## Density among crystals of space group P3m1 that contain phosphorus

This entry searches 12 crystals of space group P3m1 that contain phosphorus for a density of 5.36 g/cm³, allowing a deviation of 0.20 g/cm³. Each candidate is calculated separately with PET-OMat-S in UPET.

As a guide, the table below gives the mean atomic mass, which is known for every candidate:

| candidate | mean atomic mass (u) |
|---|---|
| B3PN2 | 15 |
| YZnCuP2 | 56 |
| MgCd2AsP | 71 |
| Al2B2PN3 | 19 |
| Sc4InBP6 | 41 |
| WPN | 76 |
| AlGa2Sb2P | 73 |
| TiTaMoP3 | 70 |
| In3BSbP3 | 71 |
| Ca2PH | 28 |
| InAu2As2P | 115 |
| TaNbMoP3 | 77 |

The selection is guided by a trend found earlier for crystals of space group P3m1 that contain phosphorus: those with a higher mean atomic mass tend to have a higher density.

1. Starting with TaNbMoP3, one obtains a density of 8.25 g/cm³.
2. Being too high, this result points to a crystal with a lower mean atomic mass. The choice falls on Sc4InBP6 (41 u), which yields 3.01 g/cm³.
3. The last two results, joined by a straight line, suggest a mean atomic mass of about 57 u. Among the candidates not yet calculated, YZnCuP2 (56 u) is closest. It gives 5.20 g/cm³.

This crystal therefore meets the requirement, and the search ends.